The question is which of 10 crystals that contain tantalum has a density of 6.8 g/cm³, within 0.3 g/cm³. I answer it by calculating the candidates one after another with PBE in SIESTA. The mean atomic mass of each candidate is already known and is listed below.

```
candidate                  mean atomic mass (u)
TaAlGe2O6 (Fm-3m)                         44.92
TaNbMo3 (R3m)                            112.34
Ta2NbCN2 (Amm2)                           82.47
Sr2TaAlO6 (P4/mmm)                        47.92
TaAl2 (Cmmm)                              78.30
TaCo2Ru (P4/mmm)                          99.97
Ta2NbWO8 (P-1)                            63.89
Ta2Nb3C5 (P-6m2)                          70.07
TaRe2 (CdI2 type)                        184.46
NaTaO3 (cubic perovskite)                 50.39
```

Earlier results for crystals that contain tantalum indicate that the density tends to be higher when the mean atomic mass is higher, so I chose candidates with this in mind.

1. Starting with Ta2Nb3C5, I get 10.0 g/cm³ for the density.
2. Since the result is too high, I moved to TaAlGe2O6, whose mean atomic mass is lower at 44.92 u. The result is 6.4 g/cm³.
3. From a linear estimate over the last two runs, the mean atomic mass should be about 47.71 u. The closest remaining candidate is Sr2TaAlO6 at 47.92 u, which gives 6.4 g/cm³.
4. Since the result is too low, I moved to NaTaO3, whose mean atomic mass is higher at 50.39 u. The result is 6.7 g/cm³.

This crystal is the one that matches the target of 6.8 g/cm³, so the search is complete.